# Matching a set effective hole mass among crystals that contain tellurium

Among 14 crystals that contain tellurium, the search looks for an effective hole mass of 0.273 mₑ, within 0.010 mₑ. Each candidate is calculated in turn with r2SCAN in the unnamed code. For each candidate, the band gap from earlier calculations is as follows.

```
candidate,structure,band gap (eV)
ZnTe,R3m,1.81
Mg6TeSe5,P3m1,2.26
Cu2GeTeS2,Imm2,0.33
Ga3CuP2Te2,P-4m2,0.58
Al3AgP2Te2,P-4m2,0.87
AlGaTe5,I-4,1.52
Zn3CdTe2Se2,Cmm2,1.23
AlGaCu2Te2Se2,C2,0.85
Mg2Zn5Te6S,R3m,1.18
Al2CuAsTe2,I-4m2,1.19
Mg5Te4S,I-4m2,2.81
Ga2CuAgTe2SeS,P1,0.68
AlAgHg2Te4,I-42m,0.51
Mg3Te2Se,P3m1,2.52
```

Earlier results for crystals that contain tellurium show that those with a larger band gap mostly have a larger effective hole mass. This guides the choice here.

1. Mg6TeSe5 is run first and yields 0.549 mₑ.
2. Too high. Next comes AlGaCu2Te2Se2, with a smaller band gap of 0.85 eV, giving 0.265 mₑ.

This crystal is the one looked for, found after two runs.